Searching among crystals that contain antimony for a target volume per atom

Here we search 12 crystals that contain antimony for a volume per atom of 30.70 Å³ within 0.60 Å³. We run PBEsol calculations in GPAW, one candidate after the other. We do know one thing in advance: the mean atomic mass of each candidate, listed below.

```
candidate      structure  mean atomic mass (u)
NbRuSb      half-Heusler                 105.2
GaInSbAs            P3m1                  95.3
Cs2NaSbCl6        P4/mmm                  62.3
Al3BSbAs3           Ima2                  54.8
AlIn2SbP2           P3m1                  73.4
BaSrSb4O12          P2/m                  50.2
TiRuSb      half-Heusler                  90.2
AlGa2SbAs2        Pmn2_1                  73.0
AlSbAsP           Pmn2_1                  63.7
GeSnSb2Te5            P1                 119.2
AlB3SbAs3            R3m                  50.7
CaZn2SbN            Pmmm                  61.3
```

Earlier results for crystals that contain antimony show that those with a higher mean atomic mass mostly have a larger volume per atom. We use this to guide the choice. For TiRuSb, our first candidate, the calculation gives 18.73 Å³. We fell short, so next comes GeSnSb2Te5, whose mean atomic mass of 119.2 u is higher. Its result is 30.93 Å³. This crystal is the one we were looking for, since its result lies within the tolerance of the target.